There are 9 films that contain carbon to choose from. The target is a surface energy of 2.1 J/m², with a tolerance of 0.1 J/m². The candidates are calculated one after another with PBE in VASP.

The table below lists the mean nearest-neighbour distance of each candidate. These values come from earlier calculations.

```
candidate       crystal structure   film  mean nearest-neighbour distance (Å)
Ti5C2N3(010)                 Immm  8.5 Å                               2.0620
TiMo3CN(100)                 Imm2  4.3 Å                               2.1016
HfMoCN(11-20)                P3m1  7.5 Å                               2.1099
CrTeC(100)                 Pmn2_1  5.1 Å                               1.9906
Si3Pb2C5(100)                  C2  7.5 Å                               1.8845
ZrNbCN(110)                P4/mmm  9.1 Å                               2.1878
SnCO4(100)                    I-4  9.7 Å                               1.5048
ZrHf2C3(10-10)              P-3m1  8.6 Å                               2.1959
ZrTiC2(11-20)                R-3m  4.8 Å                               2.1731
```

We use a trend to guide the search. For films that contain carbon, earlier results link a larger mean nearest-neighbour distance to a higher surface energy in most cases.

1. The search begins with HfMoCN(11-20). Its surface energy is 2.5 J/m².
2. The last result is above the target. So I looked for a smaller mean nearest-neighbour distance. Ti5C2N3(010) has a mean nearest-neighbour distance of 2.0620 Å and gives 1.3 J/m².
3. The last two results define a straight line. On this line, the target lies at a mean nearest-neighbour distance of about 2.0939 Å. The next candidate is TiMo3CN(100), with 2.1016 Å. It gives 2.0 J/m².

This crystal meets the target. No further candidates need to be checked.